At which share of N replaced by C does the volume per atom of Nb2N (P-31m) reach 13.969 Å³, within 0.030 Å³? Calculations with PET-MAD-S 1.6 in UPET are used to find out. The accessible settings are limited to 0, 33.3, 66.7 and 100 %.

The first run, at 100 %, gives 14.119 Å³. A value too high at the extreme setting leaves settings on one side only. Of these, 33.3 % comes next. Its result is 13.708 Å³. A linear estimate from the last two results puts the target near 76 %. The closest setting available, 66.7 %, gives 13.953 Å³. This is within the tolerance, and the search ends.

The following table summarises each run in turn, from first to last.

| share replaced (%) | volume per atom (Å³) |
|---|---|
| 100 | 14.119 |
| 33.3 | 13.708 |
| 66.7 | 13.953 |